## Selecting one of the crystals that contain aluminium by its elastic constant C33

We search 13 crystals that contain aluminium for an elastic constant C33 of 467.6 GPa, within 6.0 GPa. Each candidate is calculated in turn with PET-OMat-S in UPET.

Earlier calculations give the formation energy for each candidate. These values are listed below.

```
candidate    structure  formation energy (eV/atom)
Al5GaN6          P-6m2                     −1.1594
Al2S3             R-3c                     −1.0200
ZrAl3           I4/mmm                     −0.4748
Ti4AlCN4           R3m                     −1.4039
TaAlCu2           P4mm                     −0.1270
Al3CoNiRu         P4mm                     −0.6406
LiAl3Ni12       P4/mmm                     −0.3150
Al2Sn           P6_222                      0.1646
Al6Ni2PtRh3       P4mm                     −0.9021
Ti5Al10Mo         P4mm                     −0.3871
Al2Mo           I4/mmm                     −0.1218
AlInAs2         P4/mmm                     −0.0498
Al2Ga2In3P7        R3m                     −0.3687
```

For crystals that contain aluminium, a higher formation energy mostly goes with a lower elastic constant C33. The choice of candidate follows this.

Al2Mo is calculated first. The elastic constant C33 is 224.2 GPa. The result falls short of the target. We move to Ti4AlCN4, with a lower formation energy of −1.4039 eV/atom, and get 470.8 GPa. That is within the tolerance, so this crystal is the one sought. The search took two runs.